Target: a volume per atom of 18.458 Å³, within 0.500 Å³. Candidates: 16 crystals of space group R-3m. Method: PET-OMat-S in UPET 0.3.1, one candidate per run. For each candidate, the known mean atomic mass is given below.

| candidate | mean atomic mass (u) |
|---|---|
| MnAl2CoPt4 | 118.52 |
| InP3 | 51.94 |
| Fe6CoPt | 73.64 |
| LiCrO2 | 22.73 |
| Al2Ni2Ag | 55.84 |
| MnB2 | 25.52 |
| TaNb | 136.93 |
| Nb4Te3 | 107.77 |
| Zn2CrAl3S8 | 37.16 |
| Pd4Pt | 124.15 |
| Ge4SnSe3S2 | 71.03 |
| MnW | 119.39 |
| Pb8Te4SeS3 | 146.45 |
| Hf3TaN4 | 96.56 |
| Zr3Hf2N5 | 70.07 |
| Li4TaRh3O8 | 40.34 |

Earlier results for crystals of space group R-3m show that a higher mean atomic mass mostly goes with a larger volume per atom. This guides the choice.

The search begins with MnAl2CoPt4, which gives 14.453 Å³. Since this is too low, a crystal with a higher mean atomic mass is taken next: Pb8Te4SeS3, with a mean atomic mass of 146.45 u, which gives 31.456 Å³. The last two results suggest, by a linear estimate, a mean atomic mass of about 125.10 u. Pd4Pt is closest among those left, at 124.15 u. It yields 15.337 Å³. A linear estimate from the last two results points to a mean atomic mass near 128.47 u. The closest remaining candidate is TaNb (136.93 u). Its result is 18.756 Å³. This crystal matches the target of 18.458 Å³. No further candidates are needed.